The question is at which biaxial strain in the (10-10) plane the density of CuAgAu3Sn3 (P3m1) reaches 11.12 g/cm³, within 0.01 g/cm³. Calculations with PBEsol in VASP answer it. The set of accessible settings is limited to -3, -1.5, 0, +1.5 and +3 %.

A first run at 0 % gives 11.22 g/cm³. The last result was too high. It follows from physics that stretching a crystal usually lowers its density. The search accordingly proceeds to +1.5 %. The run gives 11.17 g/cm³.

A linear estimate from the last two runs gives about +3.0 %. The closest setting available is +3 %. The run there gives 11.12 g/cm³. The target of 11.12 g/cm³ is met within the tolerance. The search stops here.